We sought, among 15 crystals that contain oxygen, one with a transverse speed of sound of 2.885 km/s, within 0.070 km/s. The transverse speed of sound was calculated for one candidate at a time, using MACE-MPA-0 in MACE.

As a starting point, the following table gives the volume per atom of each candidate from earlier calculations.

| candidate | structure | volume per atom (Å³) |
|---|---|---|
| SnSbClO2 | Cmcm | 18.49 |
| FeBiSO2 | P4mm | 16.79 |
| HfSi4Ge3O16 | P1 | 17.34 |
| Ba3Zr2HfO9 | P-3m1 | 15.24 |
| Sc2TiFeO6 | Amm2 | 17.11 |
| Mg2Zn3O5 | Cm | 12.33 |
| MgCdO2 | Cm | 14.43 |
| Ba2SnPbO6 | P4/mmm | 15.55 |
| Mg4SiGeO8 | P3m1 | 11.12 |
| Ba3Ru2SnO9 | P-3m1 | 13.94 |
| Sc2Zn2AlGaO8 | Pm | 11.42 |
| Sr2ZrNbO6 | P4/m | 13.96 |
| BaSc2B2O7 | R32 | 18.14 |
| Zr2HfSiO8 | Pmmm | 11.93 |
| NaLa3Au2O6 | C2/m | 19.83 |

Guided by earlier results for crystals that contain oxygen, candidates were chosen on the basis that a larger volume per atom mostly goes with a lower transverse speed of sound among them. The first candidate, BaSc2B2O7, gives a transverse speed of sound of 2.623 km/s. With the value below the target, we turned to Sc2TiFeO6, whose volume per atom is smaller at 17.11 Å³, giving 2.928 km/s. This crystal is therefore the one sought, and the search ended after two runs.